The question is which of 15 crystals that contain bromine has a band gap of 5.85 eV, within 0.20 eV. Candidates were calculated one after another with G0W0@PBE using ABINIT. Relaxation of the crystal structures had been carried out with r2SCAN before these calculations. The mean atomic mass of each candidate is already known and is listed below.

| candidate | mean atomic mass (u) |
|---|---|
| NaBr (rock salt) | 51.45 |
| RbPbBr3 (cubic perovskite) | 106.48 |
| CsGeBr3 (cubic perovskite) | 89.05 |
| CsSnI2Br (P4/mmm) | 117.06 |
| Na2IBr (P4/mmm) | 63.20 |
| PbBr2 (rutile) | 122.34 |
| AgBr (rock salt) | 93.89 |
| CaBrCl (Cmmm) | 51.81 |
| CaBr2 (rutile) | 66.63 |
| Li2IBr (P4/mmm) | 55.17 |
| PbBrCl (Cmmm) | 107.52 |
| RbBr (rock salt) | 82.69 |
| LiBr (rock salt) | 43.42 |
| CsBr (CsCl type) | 106.41 |
| CuBr (zinc blende) | 71.72 |

In the search, use was made of the tendency, seen in earlier results for crystals that contain bromine, of a higher mean atomic mass to go mostly with a smaller band gap.

1. First, NaBr was calculated, yielding a band gap of 6.68 eV.
2. The target having been exceeded, Na2IBr was chosen for its higher mean atomic mass of 63.20 u. Its calculation gave 5.93 eV.

With this, the sought crystal was found after two runs in total.